The target was a volume per atom of 13.9 Å³, within 0.1 Å³, for K2TiF6 (P-3m1), to be reached by choosing the biaxial strain in the plane normal to [001]. The calculations were done with r2SCAN in the unnamed code. Runs were possible only at -2.28, 0, +1.49 and +3.05 %.

The first calculation was done at 0 % and gave 14.4 Å³. The value so far was too high. Since stretching a crystal usually gives it more volume, the next run used −2.28 %, which gave 14.0 Å³. Since this lay within the tolerance, the search was complete.